Finding the share of S replaced by Se that gives MgHgS2 (P3m1) a set density

We want the share of S replaced by Se at which the density of MgHgS2 (P3m1) reaches 4.75 g/cm³, within 0.04 g/cm³. MACE-MPA-0 calculations in MACE 0.3.16 answer this. Only a fixed set of settings is available: 0, 16.7, 66.7, 83.3 and 100 %.

We start at 16.7 %. The result is 4.91 g/cm³. Too high. To find the direction we need a second point. At 66.7 % the result is 5.26 g/cm³. Wrong direction. We switch to 0 % on the other side and get 4.77 g/cm³. This lies within the tolerance of the target, so the search ends.